Among 13 crystals that contain indium, one is sought whose transverse speed of sound equals 2.26 km/s to within 0.03 km/s. Calculations with PET-OMAD-S in UPET are made for a single candidate at a time. The mean atomic mass is already known for every candidate and is listed below.

```
candidate      structure  mean atomic mass (u)
ScTaIn2As2          F222                   101
AlGa2InSb4         P-42m                    96
Al2In2Sb3As           Pm                    90
InCu3Rh2O6          C2/m                    51
In2Pt8P           P4/mmm                   166
AlGa2In2Sb5          R3m                   100
In2Te5              I4/m                   124
Ga3In3SbAs2P3         Cm                    77
In2AsP            Pmn2_1                    84
Ga6InSb7             R3m                    99
Ga5InAs5N           P3m1                    71
Ba3In2O5F2        I4/mmm                    63
AlGaInB5N8            Pm                    24
```

The choice is guided by earlier results for crystals that contain indium, in which a higher mean atomic mass usually accompanies a lower transverse speed of sound.

1. Starting with Ga6InSb7 gives a transverse speed of sound of 2.08 km/s.
2. With the value below the target, a candidate with a lower mean atomic mass is needed, and AlGa2InSb4 (96 u) gives 2.20 km/s.
3. The value falls short of the target, so the next candidate should have a lower mean atomic mass. In2AsP, at 84 u, gives 2.28 km/s.

The result is within tolerance of the target, which identifies this as the crystal sought.